### Searching crystals that contain molybdenum for a target minimum direct gap

The goal is a crystal with a minimum direct gap of 1.01 eV, within 0.04 eV. The candidates are 12 crystals that contain molybdenum. We compute them one after another with PBE in CP2K. Before computing these properties, we relaxed each structure with rev-vdW-DF2. The following table gives the known mean atomic mass for all candidates.

```
candidate          mean atomic mass (u)
W3MoO8 (Imm2)                     64.62
W3MoS8 (Imm2)                     75.33
WMoS4 (P-6m2)                     68.01
WMoSe3S (P3m1)                    91.46
WMoTe3S (P3m1)                   115.77
WMo2Se6 (P3m1)                    94.40
WMoTeSe3 (P3m1)                  107.38
W3MoTe8 (Imm2)                   139.02
WMo2S6 (P3m1)                     63.12
WMo2Te6 (P3m1)                   126.82
WMo2O6 (P3m1)                     52.41
WMo3Te2Se6 (P3m1)                100.06
```

Among crystals that contain molybdenum, those with a higher mean atomic mass mostly have a smaller minimum direct gap, according to earlier results. The search uses this trend.

1. Our first candidate, WMoTeSe3, yields 0.63 eV.
2. This falls short of the target. The next candidate has a lower mean atomic mass. We choose W3MoS8, with 75.33 u, which yields 1.53 eV.
3. A linear estimate from the last two results suggests a mean atomic mass near 93.85 u. The closest remaining candidate is WMo2Se6, with 94.40 u. Its result is 1.30 eV.
4. The value lies above the target, so we move to a higher mean atomic mass. WMo3Te2Se6 has 100.06 u and gives 1.03 eV.

This lies within the tolerance, so this crystal is the one looked for.